This memo reports a search among 8 crystals of the CdI2 type for one with a quasiparticle mass enhancement of 1.11, to within 0.01. Candidates are calculated one after another with PBEsol+DMFT using w2dynamics 1.1.5 on the bands of Quantum ESPRESSO 7.5. The crystal structures had been relaxed with r2SCAN+D3(BJ) before these calculations. The DMFT results are for the paramagnetic state at 600 K.

From earlier calculations, the maximum instantaneous d-shell moment of each candidate is:

| candidate | max. instantaneous moment of a d shell (μB) |
|---|---|
| NbS2 | 1.7 |
| PdSe2 | 1.0 |
| NiS2 | 1.0 |
| NbTe2 | 1.8 |
| PdS2 | 1.0 |
| TiTe2 | 1.5 |
| VSe2 | 1.9 |
| PdTe2 | 0.8 |

Within crystals of the CdI2 type, the maximum instantaneous d-shell moment and the quasiparticle mass enhancement have tended to rise together: those with a larger maximum instantaneous d-shell moment mostly have a larger quasiparticle mass enhancement. This informs the choice.

First up is PdTe2, at 1.02. That is too low, so a crystal with a larger maximum instantaneous d-shell moment is next: PdSe2, with a maximum instantaneous d-shell moment of 1.0 μB. It gives 1.04. From the last two results, a linear estimate calls for a maximum instantaneous d-shell moment of roughly 1.7 μB. Next is NbS2, with 1.7 μB, returning 1.12. The crystal meets the requirement, so no further candidates are checked. Total: three runs.